**Search over biaxial strain in the (001) plane for a specified band gap of KLiNb2O6 (C2)**

Target for this series: a band gap of 3.93 eV for KLiNb2O6 (C2), within 0.02 eV, by adjusting the biaxial strain in the (001) plane. Calculations are done with r2SCAN in VASP 6.6.1. The accessible settings are limited to 0, +0.8, +1.6 and +2.4 %, and the answer is therefore confined to these values.

The initial run at 0 % returned 4.03 eV.

Because the first run was made at the extreme setting and its result was too high, the search can proceed in one direction only. The run at +1.6 % followed and gave 3.79 eV.

The last two results, joined by a straight line, indicate roughly +0.67 %. At +0.8 %, the closest setting, the result was 3.93 eV.

The target is thus met within the tolerance, and the search concludes.